This search asks at which biaxial strain in the (10-10) plane the mean nearest-neighbour distance of MgCdS2 (R3m) reaches 2.4772 Å, within 0.0030 Å. PBE calculations in SIESTA 5.4.2 answer it. For this question, the data set offers runs at -3, -1.5, 0, +1.5 and +3 % and nowhere else.

We start at 0 % and obtain 2.5056 Å. The current value is too high, and stretching a crystal usually moves its atoms apart. The search therefore continues with -3 %, where it finds 2.4781 Å. This value falls within the tolerance of the target, so the search ends here after two runs.